# Biaxial strain in the (111) plane needed to reach a target volume per atom in BaTiO3 (cubic perovskite)

The task is to find the biaxial strain in the (111) plane at which BaTiO3 (cubic perovskite) has a volume per atom of 12.730 Å³, to within 0.030 Å³. The calculations use PBE in VASP. The runs were limited to -3, -2, -1 and 0 %, and any answer has to be chosen from among these settings.

The search starts at 0 %, and the value there is 13.122 Å³.

Because stretching a crystal usually gives it more volume, a result that is too high tells us which side to search on. The next run uses −2 % and gives 12.736 Å³. This meets the target within the tolerance, and the search stops after two runs.